Among 13 crystals of space group P6_3/mmc that contain carbon, one is sought whose mean nearest-neighbour distance is 2.48 Å, within 0.02 Å. Each candidate is calculated in turn, using PBEsol in VASP 6.6.1.

The mean atomic mass is already known for all candidates. It is given in the table below.

```
candidate  mean atomic mass (u)
Nb2VC                        62
Ta4Al3C6                     67
Zr2HfC                       93
Ta3Al3C5                     62
Ir2CS                       107
Zr2TiC                       61
Hf2InC                      121
Ta2AlC                      100
Ti4Al3C6                     26
HfTi2C2                      60
Hf3AlC2                      98
Zr2CO                        53
Ti2Al3C4                     25
```

For crystals of space group P6_3/mmc that contain carbon, a higher mean atomic mass mostly goes with a larger mean nearest-neighbour distance. The search uses this as a guide.

The first candidate is HfTi2C2. Its mean nearest-neighbour distance comes out as 2.12 Å. This falls short of the target. The next crystal, Hf2InC, has a higher mean atomic mass of 121 u. Its result is 2.47 Å. This crystal fits. Two runs were made in all.